### Mean nearest-neighbour distance of NaYBi6 (P4/mmm) as a function of pressure, and where it meets the target

For NaYBi6 (P4/mmm), the aim is to find the pressure at which the mean nearest-neighbour distance becomes 3.36 Å, within 0.01 Å. This was done with PET-OMAD-S, using UPET. Keep in mind that we can run it at 0, 1.5, 3, 4.5 and 6 GPa, and at no other setting.

Starting at 0 GPa, the result was 3.45 Å. The value so far is too high. Since pressure usually brings the atoms closer together, the next setting belongs on the side that corrects this, so I tried 3 GPa, which gives 3.39 Å. The linear estimate from the two latest runs is about 4.5 GPa. At 4.5 GPa, the nearest setting available, the result was 3.36 Å. This result is close enough to 3.36 Å, so no further runs are needed. The search took three runs in total.